The task: find the biaxial strain in the (0001) plane that gives AlSbO4 (P3_121) a density of 3.654 g/cm³, within 0.020 g/cm³. We use PBE in Quantum ESPRESSO. Only the settings -3, -1.5, 0, +1.5 and +3 % are available for a run, and the search stays within them.

At 0 %, the first calculation yields 3.580 g/cm³. At this point the value is too low. The next run uses −3 %, because stretching a crystal usually lowers its density, and it gives 3.761 g/cm³. From a straight line through the last two points, the target lies at about −1.2 %. The nearest setting, −1.5 %, gives 3.668 g/cm³. The result falls within the tolerance, which completes the search.